This search looks for a crystal with a mean nearest-neighbour distance of 2.50 Å, within 0.04 Å, among 15 crystals that contain silicon. Each candidate in turn gets a PET-OMAD-S calculation in UPET. The table below lists the known mean atomic mass for every candidate.

| candidate | mean atomic mass (u) |
|---|---|
| SnSiO4 (I4_1/amd) | 35 |
| Si4GeC3 (P-4m2) | 28 |
| CdSiGeSnO7 (P1) | 40 |
| SiO2 (fluorite) | 20 |
| SiGe (Cm) | 50 |
| Si4GeSn2PbC4 (Cm) | 56 |
| CaNi2Si2 (I4/mmm) | 43 |
| Si2As3PO14 (P1) | 27 |
| TaVSi2Ge2 (Cm) | 72 |
| ZnSiBi2 (I-42d) | 128 |
| Si5GeN8 (R-3m) | 23 |
| Pd2Pt2SiGe3 (I4mm) | 106 |
| CrWSi4 (Cmmm) | 58 |
| ZrSi2 (Cmcm) | 49 |
| BaSi2 (C2/m) | 64 |

Earlier results for crystals that contain silicon show that those with a higher mean atomic mass mostly have a larger mean nearest-neighbour distance. This guides the choice of the next candidate.

The search begins with SiGe. Its mean nearest-neighbour distance comes out at 2.38 Å.

To bring the result up toward the target, we choose a higher mean atomic mass: CrWSi4 with 58 u, giving 2.53 Å.

This crystal is the one the search looks for, so the search ends here.